Among 13 films that contain aluminium, I looked for one with a surface energy of 1.29 J/m² (within 0.03 J/m²), calculating the candidates one after another with EAM in LAMMPS.

The table below lists the mean nearest-neighbour distance for each candidate, taken from earlier calculations.

```
candidate      crystal structure    film  mean nearest-neighbour distance (Å)
Al4CuPt(110)                Cmme   6.7 Å                               2.5856
Al5Ag(100)                  C2/m  14.0 Å                               2.8288
Al7Co(010)                  C2/m   4.3 Å                               2.6094
Al3Ni(010)                  Pnma   7.3 Å                               2.4241
AlAg4(10-11)                R-3m   7.5 Å                               2.7862
Al4Ag(10-11)                R-3m   7.5 Å                               2.7572
Al2CoNi(110)              P4/mmm   8.0 Å                               2.4342
ZrAlCu2(110)             Heusler   4.4 Å                               2.7449
Al3Ag(010)                  C2/m   5.9 Å                               2.7657
Al4Ni(001)                  I4/m   9.7 Å                               2.6030
TiAl4(11-20)                R-3m   5.9 Å                               2.6911
AlFe2Co3(110)             P4/mmm   4.0 Å                               2.4360
Al2Cu(10-10)           CdI2 type   4.9 Å                               2.4888
```

For films that contain aluminium, earlier results show that the surface energy is mostly lower where the mean nearest-neighbour distance is larger, so the search follows that trend.

For the first candidate, AlFe2Co3(110), the calculated surface energy is 1.68 J/m².

As the result lies above the target, the search continues with Al4Ni(001), where the mean nearest-neighbour distance is larger at 2.6030 Å, and obtains 1.22 J/m².

Drawing a straight line through the two most recent results suggests a mean nearest-neighbour distance near 2.5776 Å, so the next candidate is Al4CuPt(110), with 2.5856 Å, which yields 1.30 J/m².

This is the crystal we were looking for, so the search stops here.